## A wanted volume per atom among crystals that contain phosphorus

Among 8 crystals that contain phosphorus, which one comes to a volume per atom of 14.69 Å³, within 0.50 Å³? To find out, PET-OMAD-S calculations are run in UPET, one crystal at a time.

We already have the mean atomic mass for all candidates, as listed here.

\begin{tabular}{lrr}
\hline
candidate & structure & mean atomic mass (u) \\
\hline
GeSnP2 & I-42d & 63.3 \\
KCd4P3 & R-3m & 72.7 \\
BiPO4 & I4\_1/a & 50.7 \\
La4PTe3 & Pm-3m & 121.2 \\
Ga5SbAsP3 & R3m & 63.8 \\
Zn4Cd2Hg2P4BrCl3 & Fmm2 & 74.9 \\
BaZn2P2 & I4/mmm & 66.0 \\
P2TeO8 & Pnnm & 28.9 \\
\hline
\end{tabular}

Earlier results for crystals that contain phosphorus show that those with a higher mean atomic mass mostly have a larger volume per atom. This guides the choice of the next candidate.

First calculated: BiPO4, giving 11.71 Å³.

Below the target. Next is Ga5SbAsP3, with a mean atomic mass of 63.8 u, which is higher. The calculation gives 22.13 Å³.

Through the last two results a straight line suggests a mean atomic mass near 54.4 u. GeSnP2, at 63.3 u, is the nearest of the remaining candidates and gives 22.02 Å³.

The runs are finished, with no crystal reaching the target. The search rule and the results collected so far suggest a mean atomic mass between 50.7 u and 63.3 u. Among the candidates not yet tried, none falls between these two values. The best result came from BiPO4, at 11.71 Å³.